Among 11 crystals that contain titanium, we seek one with an electronic permittivity of 8.21 to within 0.20, calculating the electronic permittivity with PBEsol in VASP for one candidate at a time.

Earlier calculations provide the band gap for every candidate, as summarised in the following table.

\begin{tabular}{lr}
\hline
candidate & band gap (eV) \\
\hline
HfTi2SnO8 (P2) & 3.10 \\
BaCaTi2O6 (Fm-3m) & 1.78 \\
TiSi2O6 (C222) & 4.21 \\
ZrTi2O6 (P-3m1) & 1.54 \\
PbTiO3 (I4/mcm) & 1.49 \\
BaSr2ZrTi2O9 (P-3m1) & 2.15 \\
CsTiTlH6 (P3m1) & 1.52 \\
ZrTiO4 (F-43m) & 3.93 \\
BaCaTi2O6 (P4mm) & 1.74 \\
Sr3HfTi2O9 (P-3m1) & 2.21 \\
MgTiO3 (R32) & 2.76 \\
\hline
\end{tabular}

The choice of candidates is guided by the observation, from earlier results for crystals that contain titanium, that a larger band gap tends to coincide with a lower electronic permittivity.

For the first candidate, Sr3HfTi2O9, the calculated electronic permittivity is 5.57. As this falls short of the target, a crystal with a smaller band gap is chosen next: PbTiO3, with 1.49 eV, which gives 8.65. A straight line through the last two results places the target at a band gap of about 1.59 eV. Of the remaining candidates, ZrTi2O6 (1.54 eV) comes closest and gives 8.36. This crystal therefore meets the criterion of 8.21, and the search concludes after three runs.